Selecting from crystals that contain antimony on the basis of Debye temperature

The aim is to identify, from 9 crystals that contain antimony, a crystal whose Debye temperature equals 573 K with a tolerance of 8 K. Candidates are calculated one after another with PET-MAD-S 1.6 in UPET. For each candidate, the mean nearest-neighbour distance is already available from earlier calculations and is reported below.

| candidate | structure | mean nearest-neighbour distance (Å) |
|---|---|---|
| Ga4SbAs2P | Pm | 2.4409 |
| Rb2KAu3Sb2 | R-3m | 3.0634 |
| LiSbS2 | R-3m | 2.7154 |
| Al5GaSb6 | P31m | 2.6711 |
| In4BiSbP2 | Cm | 2.6383 |
| Ca3Ag3SbP2 | P-6 | 2.8141 |
| B3SbAs2 | Imm2 | 2.0995 |
| InAuSb2 | R3m | 2.7069 |
| In4SbAsP2 | P-42m | 2.6192 |

The choice of candidates is guided by the observation, from earlier results for crystals that contain antimony, that a larger mean nearest-neighbour distance tends to coincide with a lower Debye temperature. The initial calculation, for Al5GaSb6, returns a Debye temperature of 270 K. As this falls short of the target, a crystal with a smaller mean nearest-neighbour distance is chosen next: B3SbAs2, with 2.0995 Å, which gives 578 K. This crystal thus satisfies the target, and the search ends after two runs in total.